Matching a wanted linear thermal expansion coefficient at 300 K within crystals that contain platinum

We look for a crystal with a linear thermal expansion coefficient at 300 K of 17 ×10⁻⁶/K, give or take 1 ×10⁻⁶/K, among 11 crystals that contain platinum. Each candidate is calculated in turn with PBEsol in Quantum ESPRESSO.

The candidates and their Debye temperature, as known from earlier calculations, are these:

```
candidate              elastic Debye temperature (K)
CdPtF6 (R-3)                                  215.16
ZrPtSi (Pnma)                                 419.91
AlPt5P (P4/mmm)                               307.98
LiIn2Pt (Heusler)                             238.72
ZrPtSi (half-Heusler)                         339.08
PtIr (P4/mmm)                                 345.60
In2Pt (antifluorite)                          203.20
Al2Pt (antifluorite)                          295.82
Pt3Sn (Cu3Au type)                            261.12
Al3Pt (Pm-3n)                                 340.34
PtSb2 (Pa-3)                                  281.79
```

In crystals that contain platinum, as earlier results show, the linear thermal expansion coefficient at 300 K mostly decreases as the Debye temperature becomes higher. This served as our guide in the search. Our first candidate, AlPt5P, gives a linear thermal expansion coefficient at 300 K of 10 ×10⁻⁶/K. Too low, so we move to a lower Debye temperature. The candidate CdPtF6 has 215.16 K and gives 16 ×10⁻⁶/K. This is the crystal we were looking for, so the search ends here.